### Finding a target work function among sheets that contain zirconium

This part of the data set asks which of 16 sheets that contain zirconium has a work function of 5.55 eV, within 0.05 eV. The work function is calculated for one candidate at a time with PBE in GPAW. Listed below is the mean nearest-neighbour distance for each candidate, known from calculations carried out earlier.

```
candidate   mean nearest-neighbour distance (Å)
ZrTiAs2Br2                                2.597
ZrTaMoS6                                  2.482
ZrHfTe2S2                                 2.669
ZrTiVS6                                   2.424
ZrHf2SnSe8                                2.699
ZrTiTaS6                                  2.475
ZrWTe4                                    2.790
ZrTi2SnSe8                                2.611
ZrTiBi2Br2                                2.760
ZrTiSb2Br2                                2.723
ZrVS4                                     2.421
ZrTiP2Br2                                 2.520
ZrWS4                                     2.459
ZrTaMoTe6                                 2.792
ZrHfTaSe6                                 2.639
ZrTiSe4                                   2.606
```

Within sheets that contain zirconium, previous results show an opposite trend between the two properties: as the mean nearest-neighbour distance increases, the work function mostly decreases. The next candidate is chosen with this in mind. First, ZrWTe4 is calculated. Its work function is 5.04 eV. Too low, so the next choice is ZrHfTe2S2, whose mean nearest-neighbour distance is smaller (2.669 Å). The result is 5.04 eV. The last result is too low, so a crystal with a smaller mean nearest-neighbour distance is next: ZrTiP2Br2, whose mean nearest-neighbour distance is 2.520 Å. It gives 5.11 eV. That is below the target. The next candidate therefore has a smaller mean nearest-neighbour distance: ZrVS4, at 2.421 Å, which gives 5.89 eV. A linear estimate from the last two results places the target near a mean nearest-neighbour distance of 2.464 Å. The closest remaining candidate is ZrWS4, at 2.459 Å. It gives 6.06 eV. ZrWS4 did not follow the rule of thumb: its result lies further from the target. The mean nearest-neighbour distance is therefore not all that matters. The search goes on. To bring the result down, the search picks a crystal with a larger mean nearest-neighbour distance: ZrTaMoS6 (2.482 Å). It gives 5.52 eV. It matches the target of 5.55 eV, so the search ends here.